**NiW (P4/mmm): adjusting biaxial strain in the (001) plane to reach a given maximum zone-centre phonon frequency without LO shift**

The aim is to find the biaxial strain in the (001) plane at which NiW (P4/mmm) has a maximum zone-centre phonon frequency without LO shift of 211.38 cm⁻¹ to within 1.00 cm⁻¹, using PBEsol in VASP. Only -1.6, -0.8, 0, +0.8 and +1.6 % can be used as settings for the runs.

The run at 0 % comes out at 225.63 cm⁻¹. The value lies above the target, so a second point at -1.6 % was calculated to fix the direction. It gives 240.47 cm⁻¹. The last two points, joined by a straight line, meet the target at about +1.54 %. We used +1.6 %, the nearest setting, which gives 211.61 cm⁻¹. This is close enough to 211.38 cm⁻¹, and the search ends after three runs.